Among 12 crystals that contain cadmium, a crystal with a density of 3.860 g/cm³, within 0.100 g/cm³, is sought. Candidates are calculated one after another with PET-OMAD-S, using UPET. For all candidates, the mean atomic mass is available beforehand, as listed below.

| candidate | structure | mean atomic mass (u) |
|---|---|---|
| ZnCd2SeS2 | P3m1 | 72.22 |
| ZrCd2 | I4/mmm | 105.35 |
| CdGeP2 | Cm | 61.75 |
| Zn3Cd3SnSe7 | R3m | 86.06 |
| Zn3CdHgTe5 | Cc | 114.71 |
| MgCd2TeSe2 | P3m1 | 89.11 |
| K4CdP2 | R-3m | 47.25 |
| CsCdBr3 | cubic perovskite | 97.01 |
| Zn2CdS3 | I-4m2 | 56.56 |
| Cd2SnO4 | Pbam | 58.22 |
| Cd4SeS3 | C2/m | 78.10 |
| Ca3Tl2Cd | P-3m1 | 106.90 |

For crystals that contain cadmium, the density is mostly higher where the mean atomic mass is higher, according to earlier results. This relation informs the selection.

1. The search starts with CdGeP2, for which the calculation gives 4.510 g/cm³.
2. The result lies above the target. Moving to a lower mean atomic mass, the next candidate is Zn2CdS3 (56.56 u), which gives 4.486 g/cm³.
3. Because the result lies above the target, the choice falls on a crystal with a lower mean atomic mass, namely K4CdP2 (47.25 u). The calculated value is 2.241 g/cm³.

This concludes the search without a suitable crystal. The computed values, read together with the search rule, indicate that the wanted mean atomic mass lies between 47.25 u and 56.56 u. The list of untried candidates contains none in that range. The nearest result was 4.486 g/cm³, found for Zn2CdS3.